# Tuning the mean nearest-neighbour distance of Na3VO4 (I-42m) through the biaxial strain in the (001) plane

This study searches for the biaxial strain in the (001) plane that brings the mean nearest-neighbour distance of Na3VO4 (I-42m) to 1.970 Å, to within 0.001 Å, using PBE calculations in SIESTA 5.4.2. Only the settings 0, +0.8, +1.6 and +2.4 % were available for the runs.

The first run, at 0 %, gives 1.962 Å. At this point the result is too low. It is known that stretching a crystal usually moves its atoms apart. This points the search toward +1.6 %, where the value is 1.967 Å.

A straight line through the last two runs reaches the target at about +2.56 %. The nearest available setting is +2.4 %, which gives 1.970 Å. This meets the target of 1.970 Å within the tolerance, so the search stops after three runs.